Goal: find among 8 crystals of space group R-3m that contain nitrogen a crystal whose Debye temperature is 410 K, within 20 K. Each candidate was calculated separately with PET-OMat-S in UPET.

Each candidate's volume per atom had been calculated earlier. These values are given below.

```
candidate    volume per atom (Å³)
YAl4N5                      9.636
Zr2Hf2NbN5                 11.732
Hf2Ti2C3N                  11.238
Hf2PN                      14.685
Ca3LiMgB3N6                12.255
Ti2PN                      12.448
ZrMoN2                     11.021
Sc3Al4GaN8                  9.781
```

For crystals of space group R-3m that contain nitrogen, earlier results indicated that the Debye temperature is mostly lower where the volume per atom is larger. The choice was guided by this. The first candidate was ZrMoN2, and its Debye temperature came out as 458 K. Too high. The next candidate, Hf2Ti2C3N, had a larger volume per atom of 11.238 Å³ and came out at 629 K. Against the rule of thumb, Hf2Ti2C3N took the result further from the target. The volume per atom alone did not decide it, and we continued. Since the result was too high, we chose Ti2PN, with a larger volume per atom (12.448 Å³). Its result was 671 K. The result for Ti2PN moved away from the target, against the rule of thumb, so the volume per atom was not all that counted. The search went on. Since the result was too high, we chose Hf2PN, with a larger volume per atom (14.685 Å³). Its result was 421 K. This was the crystal we were looking for, so the search ended after four runs.